Finding a target density of states near the Fermi level among crystals that contain molybdenum

This search goes through 16 crystals that contain molybdenum to find one with a density of states near the Fermi level of 0.57 states/eV per atom within 0.02 states/eV per atom. Candidates are calculated one by one using PBE in CP2K. The geometries come from an earlier relaxation with LDA. For every candidate, the mean atomic mass is known beforehand and listed here.

```json
[
  {"candidate": "ZrRu2MoN2", "structure": "P4mm", "mean atomic mass (u)": 69.6},
  {"candidate": "Pt5Mo", "structure": "Cm", "mean atomic mass (u)": 178.6},
  {"candidate": "TaMo2N3", "structure": "P-6m2", "mean atomic mass (u)": 69.1},
  {"candidate": "NbMoN2", "structure": "P6_3/mmc", "mean atomic mass (u)": 54.2},
  {"candidate": "TiMoN2", "structure": "P-3m1", "mean atomic mass (u)": 43.0},
  {"candidate": "WMo3N4", "structure": "P-6m2", "mean atomic mass (u)": 66.0},
  {"candidate": "MoSiGe", "structure": "I4mm", "mean atomic mass (u)": 65.6},
  {"candidate": "TiMo3N4", "structure": "P-3m1", "mean atomic mass (u)": 49.0},
  {"candidate": "WMo4", "structure": "I4/m", "mean atomic mass (u)": 113.5},
  {"candidate": "TiMoN2", "structure": "P6_3/mmc", "mean atomic mass (u)": 43.0},
  {"candidate": "NbWMo", "structure": "Fmm2", "mean atomic mass (u)": 124.2},
  {"candidate": "Ni3Mo", "structure": "Pmmn", "mean atomic mass (u)": 68.0},
  {"candidate": "WMoN2", "structure": "P6_3/mmc", "mean atomic mass (u)": 77.0},
  {"candidate": "ZrMoSiN", "structure": "R3m", "mean atomic mass (u)": 57.3},
  {"candidate": "TaNbMoC3", "structure": "I4mm", "mean atomic mass (u)": 67.6},
  {"candidate": "MoAs", "structure": "I4_1md", "mean atomic mass (u)": 85.4}
]
```

For crystals that contain molybdenum, earlier results suggest that the mean atomic mass and the density of states near the Fermi level rise together: a higher mean atomic mass mostly means a higher density of states near the Fermi level. The choice of candidate follows this rule. First we calculate WMoN2 and get 0.33 states/eV per atom. We are below the target. The next crystal, WMo4, has a higher mean atomic mass (113.5 u) and gives 0.57 states/eV per atom. With this result, the crystal we were after has been found.